We want the biaxial strain in the (001) plane that brings the minimum direct gap of NaGe3P3 (Pmc2_1) to 1.614 eV, give or take 0.010 eV. Calculations with PBE, run in GPAW 26.7.0, are used to find it. Worth bearing in mind that runs are limited to -3, -2, -1 and 0 %.

A first calculation at 0 % comes out at 1.421 eV. Value too low on the first run, at the limit of the range. With only one side left to try, −2 % is the obvious next step. It returns 1.616 eV. That is within the tolerance of the target, so the search stops here after two runs.